Question: at which strain along [11-20] under uniaxial stress does the volume per atom of AlBPN (P-6m2) reach 13.868 Å³, within 0.020 Å³? Answered with PET-MAD-S 1.6+D3(BJ) calculations in UPET 0.3.1. Calculations can be done at -4.5, -3, -1.5 and 0 % only.

Initial setting 0 % gives 14.345 Å³. The value so far is too high. Since stretching a crystal usually gives it more volume, the next setting is −3 %, which gives 14.016 Å³. Drawing a straight line through the last two results gives about −4.3 %. −4.5 % is the nearest setting and yields 13.856 Å³. That lies close enough to the target of 13.868 Å³, and the search stops here after three runs.